### Adjustment of biaxial strain in the (001) plane to reach a chosen mean nearest-neighbour distance for CsCdCl3 (cubic perovskite)

At which biaxial strain in the (001) plane the mean nearest-neighbour distance of CsCdCl3 (cubic perovskite) reaches 2.865 Å, within 0.001 Å, is determined below by a series of r2SCAN calculations in VASP. The available runs are restricted to the settings 0, +1.5, +3 and +4.5 %.

The first run, at 0 %, gives 2.848 Å.

It is known that stretching a crystal usually moves its atoms apart. With the present value too low, the appropriate next setting is +1.5 %, and it gives 2.855 Å.

A straight line through the last two runs reaches the target at about +3.6 %. The nearest available setting is +3 %, which gives 2.864 Å.

The result agrees with the target of 2.865 Å within the tolerance, so no further run is needed.